Tuning the lattice parameter c of BaSrCoNiO5 (Pmmm) by pressure

At which pressure does the lattice parameter c of BaSrCoNiO5 (Pmmm) reach 5.70 Å, within 0.01 Å? Calculations with PET-OMat-S in UPET 0.3.1 answer this. No settings other than 0, 2, 4, 6 and 8 GPa are available for runs.

Starting at 8 GPa gives 5.58 Å.

So far the result is too low, and because pressure usually shortens the lattice parameters, the search moves to 4 GPa: 5.64 Å.

By a straight line through the last two runs, the target lies near 0.0 GPa. At 0 GPa, the nearest available setting, the result is 5.71 Å.

That is close enough to the target, so the search stops here.

For reference, the complete sequence of runs is tabulated below.

| pressure (GPa) | c (Å) |
|---|---|
| 8 | 5.58 |
| 4 | 5.64 |
| 0 | 5.71 |